Here is our question. Which of 13 crystals of space group R3 has a formation energy of -1.402 eV/atom, within 0.090 eV/atom? We calculate the formation energy for one candidate at a time, using PBE in VASP.

Earlier calculations give the volume per atom of each candidate. The table below lists these values.

| candidate | volume per atom (Å³) |
|---|---|
| LiSn2SbO6 | 13.0 |
| Ga7Sb3As4 | 26.3 |
| Ho14Mn3As12 | 22.2 |
| AlGaIn2S6 | 20.4 |
| NiIr3Si4 | 13.1 |
| Ti2NiCuO6 | 10.3 |
| LiTi2SbO6 | 11.8 |
| VMn2AlO6 | 10.0 |
| La2ScInO6 | 14.3 |
| Li2BiAsO6 | 11.5 |
| FeRuSb2O6 | 13.0 |
| V3NiSi4 | 12.9 |
| Pd4Se5S3 | 19.4 |

Earlier results for crystals of space group R3 show a trend. Those with a larger volume per atom mostly have a higher formation energy. We use this to guide our choice. We start with VMn2AlO6. The calculation gives -2.122 eV/atom. The target is higher than this. We move to a crystal with a larger volume per atom. That is NiIr3Si4, at 13.1 Å³. The result is -0.544 eV/atom. By a straight line through the last two points, the target lies near 11.4 Å³ in volume per atom. Li2BiAsO6 (11.5 Å³) is nearest and gives -1.378 eV/atom. So this crystal matches the target of -1.402 eV/atom. We can stop the search now.